Finding a wanted substitution energy within point defects in crystals that contain aluminium

Among 8 point defects in crystals that contain aluminium, one with a substitution energy of 2.39 eV, within 0.20 eV, was sought. Candidates were calculated one after another with PBEsol in the unnamed code. Each candidate's change in volume per atom, as obtained in earlier calculations, is given in the following table.

| candidate | crystal structure | defect | change in volume (%) |
|---|---|---|---|
| Al5NiCu2Ag2 | Cm | Zn-doped, cell of 30 atoms | −0.3 |
| Al3CuP2Se2 | P-4m2 | S-doped, cell of 32 atoms | −0.5 |
| Al2GaInN4 | P-42m | Zn-doped, +1% biaxial strain in the (001) plane, cell of 32 atoms | 0.5 |
| AlHO2 | Pa-3 | P-doped, cell of 32 atoms | 12.2 |
| Ga3AlAs4 | P-4m2 | Fe-doped, +1% biaxial strain in the (001) plane, cell of 32 atoms | −0.2 |
| Al2GaN3 | P3m1 | Mg-doped, cell of 48 atoms | 0.9 |
| MgAl2O4 | Cmcm | S-doped, cell of 70 atoms | 2.5 |
| TiAl | P4/mmm | In-doped, cell of 32 atoms | 1.0 |

Earlier data on point defects in crystals that contain aluminium linked a larger change in volume per atom with a higher substitution energy in most cases. This relation, limited to point defects in crystals that contain aluminium, directed the search.

1. Candidate 1, S-doped MgAl2O4, gave a substitution energy of 5.80 eV.
2. Above target, so the search moved to a smaller change in volume per atom: S-doped Al3CuP2Se2 (−0.5 %) gave 0.34 eV.
3. From the last two points, a straight line gave about 0.6 % for the change in volume per atom at the target. Zn-doped Al2GaInN4, with 0.5 %, was nearest among those left and gave 2.42 eV.

This was the crystal sought, and the search for 2.39 eV ended after three runs.